The aim here is to find the strain along [1-100] under uniaxial stress that gives InSb (wurtzite) a uniaxial stress of -0.82 GPa, within 0.08 GPa. All runs use PBEsol, in VASP. Values can be obtained at -1.5, -0.75, +0.75 and +1.5 %, but not in between.

The first setting is +0.75 %. It gives 0.39 GPa.
The next run uses -0.75 % and gives -0.39 GPa. This choice follows from the last result, which was too high, and from the fact that more stretching needs more tensile stress.
A linear estimate from the last two runs puts the target near -1.58 %. The closest available setting is -1.5 %, which gives -0.82 GPa.
This lies close enough to the target of -0.82 GPa. The search stops after three runs.

Every run described so far appears in the table below, in the order in which it was done.

| strain (%) | uniaxial stress (GPa) |
|---|---|
| 0.75 | 0.39 |
| -0.75 | -0.39 |
| -1.5 | -0.82 |